This part records a search among 11 crystals of space group I-42d for a longitudinal speed of sound of 5.11 km/s, within 0.08 km/s. Each candidate was calculated on its own with r2SCAN in VASP 6.6.1. The table below gives the known mean atomic mass of every candidate.

```
candidate  mean atomic mass (u)
SiS2                       30.7
SiO2                       20.0
GaAgTe2                   108.2
AlCuTe2                    86.4
CuSbN2                     53.3
MgSnAs2                    73.2
SiSe2                      62.0
TlAgS2                     94.1
Ga2SiSe                    61.6
MgGeAs2                    61.7
SiTe2                      94.4
```

I chose candidates using a trend from earlier results for crystals of space group I-42d. Within this group, a higher mean atomic mass is mostly accompanied by a lower longitudinal speed of sound.

For the first candidate, SiTe2, I obtained 2.69 km/s. The value lies below the target, so I went on to SiO2, whose mean atomic mass is lower (20.0 u). It gave 5.50 km/s. The last two results place the target at a mean atomic mass of about 30.3 u on a straight line. Nearest among the remaining crystals is SiS2 (30.7 u), which gave 5.12 km/s. With this result within the tolerance, the search is over after three runs, and this is the crystal I was after.